## Adjusting share of Ga replaced by Al to reach a target band gap for Ga3Tl3TeSe5 (Cm)

Goal: a band gap of 0.64 eV for Ga3Tl3TeSe5 (Cm), within 0.03 eV, by adjusting the share of Ga replaced by Al. All runs use r2SCAN+D3(BJ) in VASP. The available settings are 0, 33.3, 66.7 and 100 %. I cannot run the calculation at any other value.

My first run is at 100 % and gives 1.15 eV.

Because the first run, at the end of the range, gave a value that was too high, I could only move in one direction. I chose 66.7 % and obtained 0.98 eV.

The straight line through the last two results crosses the target at about 0 %. At the nearest setting, 0 %, I get 0.49 eV.

A straight line through the last two runs reaches the target at about 20 %. The nearest available setting is 33.3 %, which gives 0.65 eV.

With that, the target is met and no further runs are needed.

All runs described so far are summarized below, listed in the order they were made.

| share replaced (%) | band gap (eV) |
|---|---|
| 100 | 1.15 |
| 66.7 | 0.98 |
| 0 | 0.49 |
| 33.3 | 0.65 |